The workflow calculates the density of 10 crystals that contain ruthenium, one at a time. It stops when a result lies within 0.30 g/cm³ of 6.86 g/cm³. The calculations use PBEsol in the unnamed code. The search uses the known mean atomic mass of each candidate, given below.

| candidate | structure | mean atomic mass (u) |
|---|---|---|
| RuBr3 | P6_3/mcm | 85 |
| Al5Ru3 | Pmmm | 55 |
| RuSi | CsCl type | 65 |
| RuP | Pnma | 66 |
| LaRu2 | cubic Laves | 114 |
| HfRu3 | Pmm2 | 120 |
| Ru3W | P6_3/mmc | 122 |
| NbRu | P4/mmm | 97 |
| AlRu | P4/mmm | 64 |
| Cr3Ru | Pm-3n | 64 |

Earlier results for crystals that contain ruthenium show that those with a higher mean atomic mass mostly have a higher density. This guides the choice of candidates.

Candidate one is RuSi. It yields 8.70 g/cm³. The value exceeds the target. A crystal with a lower mean atomic mass is chosen next: Al5Ru3, at 55 u. It gives 6.70 g/cm³. This is the crystal the search was looking for. It was found after two runs.